### Setting the strain along [010] under uniaxial stress to match a wanted minimum direct gap for Ba2SrTi3O9 (Cmmm)

We want to find the strain along [010] under uniaxial stress at which Ba2SrTi3O9 (Cmmm) has a minimum direct gap of 1.916 eV, give or take 0.002 eV. The runs use PBE in VASP. Only the following settings are available for runs: -3.6, -2.4, -1.2 and 0 %.

Running at 0 % first, we obtain 1.921 eV. With the first run at the end of the range already too high, every remaining candidate lies on one side. The workflow picks −1.2 % and obtains 1.915 eV. The result falls within the tolerance, which completes the search. Exactly 1.916 eV would correspond to about −1.00 %, going by interpolation between the runs.